This search concerns SiGeSn2 (P-4m2) and its mean nearest-neighbour distance. The target is 2.602 Å, with a tolerance of 0.004 Å. The setting to vary is the pressure, and the runs use r2SCAN+SOC in VASP 6.6.1. The only settings that can be computed are 0, 1.5, 3, 4.5 and 6 GPa.

At 0 GPa, the first run gives 2.624 Å. At this point the value is too high. The relevant fact is that pressure usually brings the atoms closer together. This points to 1.5 GPa as the next setting. The run gives 2.604 Å. The result lies within the tolerance. The search took two runs in total.